Goal: find the pressure that brings the lattice parameter a of Nb3WSeS7 (P3m1) to 3.3006 Å within 0.0030 Å, using rev-vdW-DF2 calculations in CP2K. My runs are limited to 0, 1.5, 3 and 6 GPa.

My first setting was 6 GPa, which gives 3.2460 Å. The value so far is too low. Since pressure usually shortens the lattice parameters, I moved to 3 GPa, which gave 3.2718 Å. A linear estimate from the last two points puts the target near -0.3 GPa. I ran the closest setting, 0 GPa, and got 3.3017 Å. The result is within tolerance of the target, so no further runs are needed. Total: three runs.